Which of 13 crystals that contain phosphorus has a maximum zone-centre phonon frequency without LO shift of 852.9 cm⁻¹, within 20.0 cm⁻¹? We calculate the maximum zone-centre phonon frequency without LO shift with r2SCAN in the unnamed code, one candidate at a time.

For each candidate, the bulk modulus is already known from previous calculations. The table collects these values.

<table>
<tr><th>candidate</th><th>structure</th><th>bulk modulus (GPa)</th></tr>
<tr><td>InP</td><td>zinc blende</td><td>68.28</td></tr>
<tr><td>Al3PN2</td><td>P3m1</td><td>138.28</td></tr>
<tr><td>AgPO3</td><td>Fd-3m</td><td>233.41</td></tr>
<tr><td>AlGaIn2P4</td><td>Cm</td><td>77.87</td></tr>
<tr><td>GaIn3SbP3</td><td>R3m</td><td>63.68</td></tr>
<tr><td>Ga6Sb3AsP2</td><td>Pmm2</td><td>65.38</td></tr>
<tr><td>In4SbAsP2</td><td>Cm</td><td>57.12</td></tr>
<tr><td>TiTaMoP3</td><td>P3m1</td><td>186.83</td></tr>
<tr><td>Ga2PN</td><td>P3m1</td><td>116.31</td></tr>
<tr><td>GaAlP2</td><td>P-4m2</td><td>89.15</td></tr>
<tr><td>In5Bi2P3</td><td>I-4m2</td><td>51.81</td></tr>
<tr><td>In2SbP</td><td>P-4m2</td><td>53.50</td></tr>
<tr><td>Ga4Sb3P</td><td>P-43m</td><td>59.50</td></tr>
</table>

The choice of candidates draws on earlier results for crystals that contain phosphorus: within this group, a higher maximum zone-centre phonon frequency without LO shift mostly accompanies a higher bulk modulus.

The search starts with Ga2PN. Its maximum zone-centre phonon frequency without LO shift is 577.7 cm⁻¹.

The value lies below the target. We therefore choose TiTaMoP3, with a higher bulk modulus of 186.83 GPa, and obtain 400.7 cm⁻¹.

Against the rule of thumb, the result for TiTaMoP3 moves away from the target. The bulk modulus is thus only part of the picture, and we go on. We are below the target and move to AgPO3, whose bulk modulus of 233.41 GPa is higher. This gives 840.5 cm⁻¹.

Here the result agrees with the target of 852.9 cm⁻¹, which identifies this crystal as the one sought.